At which biaxial strain in the (001) plane does the minimum direct gap of SiO2 (rutile) reach 4.889 eV, within 0.030 eV? We answer this with PBE calculations in Quantum ESPRESSO. Calculations are available only at -1.5, 0, +1.5 and +3 %.

At 0 %, the result is 5.074 eV. This is too high, and one run does not show the direction, so a second run follows at +1.5 %. It gives 4.870 eV.

This meets the target of 4.889 eV within tolerance, ending the search after two runs. Interpolated, the setting for exactly 4.889 eV is about +1.36 %.